Strain along [010] under uniaxial stress as a route to a target volume per atom in MgHf2O5 (Cmcm)

The question here is the strain along [010] under uniaxial stress at which MgHf2O5 (Cmcm) attains a volume per atom of 13.049 Å³, within 0.006 Å³, and it is answered by calculations with r2SCAN in VASP. Runs could be performed at -2.4, -1.6, -0.8 and 0 % and at no other settings.

At 0 %, the first run yields 13.088 Å³. The value so far was too high. Since stretching a crystal usually gives it more volume, the next run moved to −1.6 %, which gave 13.005 Å³.

On a straight line through the two latest results, the target falls at about −0.75 %, and the run at −0.8 %, the nearest available setting, gives 13.047 Å³. Since this is within the tolerance of the target value, the search was complete after three runs.